At which biaxial strain in the (001) plane does the density of CdTe (rock salt) come to 7.424 g/cm³, within 0.020 g/cm³? Calculations with PBE+D3(BJ), run in Quantum ESPRESSO 7.5, are used to settle this. Runs are possible only at the following settings: -4.5, -3, -1.5 and 0 %.

At 0 %, the starting point, the result is 7.282 g/cm³.

The value obtained so far is too low. Because stretching a crystal usually lowers its density, the search moves to −3 %, which gives 7.592 g/cm³.

Drawing a straight line through the two most recent results puts the target near −1.4 %, so the next run uses the closest available setting, −1.5 %, and obtains 7.437 g/cm³.

With this, the target of 7.424 g/cm³ is met within the tolerance, and no further runs are needed.